### Searching crystals of space group Pmmm for a target transverse speed of sound

Among 12 crystals of space group Pmmm, one with a transverse speed of sound of 3.80 km/s, within 0.09 km/s, is sought. Candidates are calculated one at a time with MACE-MPA-0 in MACE 0.3.16.

From earlier calculations, the mean nearest-neighbour distance of every candidate is already known.

| candidate | mean nearest-neighbour distance (Å) |
|---|---|
| Zr2TiNbO8 | 2.06 |
| HfTi2CrN4 | 2.09 |
| Al6Cu5Ir | 2.58 |
| SnSiO4 | 1.89 |
| ZrHfGeSnO8 | 2.03 |
| CoPd3Si8 | 2.40 |
| MgZnCu2O4 | 2.12 |
| Sn2Pb2Te3Se | 3.17 |
| Ta2AgAu | 2.83 |
| BaSrTiSnO6 | 2.17 |
| ZrHfTiNbO8 | 2.05 |
| MnFeNiPt | 2.63 |

The choice rests on earlier results for crystals of space group Pmmm, in which a larger mean nearest-neighbour distance mostly comes with a lower transverse speed of sound. The first calculation, for MnFeNiPt, gives 2.79 km/s. That is too low, so a crystal with a smaller mean nearest-neighbour distance comes next: BaSrTiSnO6, with 2.17 Å. It gives 3.82 km/s. It is therefore the crystal that was sought, and no further candidates need checking.